We look for the biaxial strain in the (0001) plane at which ScMn3Fe3Sn6 (P6mm) has a density of 8.079 g/cm³. A result within 0.010 g/cm³ of this counts as a match. All runs use PBE in Quantum ESPRESSO. Only the following settings are open to us for calculations: -0.75, 0, +0.75 and +1.5 %. Any answer must come from one of these.

Our first calculation is at +0.75 %, and the result is 7.889 g/cm³. At this point the result is too low. Here a basic fact helps us: stretching a crystal usually lowers its density. Following it, we choose -0.75 % for the next run and obtain 8.078 g/cm³. That result lies within the tolerance, and we can stop here. The search took two runs.